At which biaxial strain in the (100) plane does the band gap of Mg3CdF8 (Cmmm) reach 4.549 eV, within 0.008 eV? This is answered here by calculations with LDA in CP2K 2026.2. For this question, results exist at -1.5, 0, +1.5 and +3 % only.

The search starts at 0 %, and the value there is 4.596 eV. Since the result is too high and a single run gives no direction, the next calculation is at −1.5 %. The result is 4.638 eV. Drawing a straight line through the last two points gives about +1.7 % for the target. The nearest setting we can use is +1.5 %. It gives 4.546 eV. This is close enough to 4.549 eV to stop, after three runs in total.